Calculations with PBEsol in the unnamed code determine at which biaxial strain in the (001) plane the density of Sn (I4_1/amd) reaches 7.180 g/cm³ within 0.010 g/cm³. Computations were restricted to 0, +0.8, +1.6 and +2.4 %.

At +1.6 %, the first run yields 7.224 g/cm³. The value so far is too high. Since stretching a crystal usually lowers its density, the next setting is +2.4 %, which gives 7.154 g/cm³. Between the neighbouring settings +1.6 % and +2.4 % the result passes the target of 7.180 g/cm³, yet neither run is within tolerance. The nearest result is 7.154 g/cm³, from +2.4 %. Interpolating linearly gives about +2.10 % for the target.